## Finding the thickness of a film with (100) faces that gives ZnGeN2 (Pna2_1) a wanted mean nearest-neighbour distance

We look for the thickness of a film with (100) faces that brings the mean nearest-neighbour distance of ZnGeN2 (Pna2_1) to 1.85 Å, allowing a deviation of 0.01 Å. The runs are PBE calculations carried out in VASP. Here the available settings are 5.5, 8.3, 11 and 13.8 Å, and results exist for no others.

We begin at 11 Å and obtain 1.87 Å.

The value is above the target, but one run alone does not show the direction, so we try 5.5 Å next and obtain 1.82 Å.

The target falls between what 5.5 Å and 11 Å gave, so 8.3 Å comes next and gives 1.85 Å.

This is within the tolerance, so the search ends here after three runs.